The task is to find the share of Al replaced by Ga at which Al2O3 (R-3c) has a Debye temperature of 754 K, allowing a deviation of 20 K. To do so, we perform calculations with PBEsol in VASP. In the present case, a calculation can be run at 0, 25, 50, 75 and 100 % only.

The first run, at 100 %, gives 601 K. With the first run at an end of the range and its result too low, the remaining candidates lie on one side. 75 % is run next and gives 670 K.

The last two runs define a straight line, which crosses the target at approximately 45 %. At the nearest available setting, 50 %, we obtain 766 K. Since this value is close enough to the target of 754 K, the search is complete. It took three runs.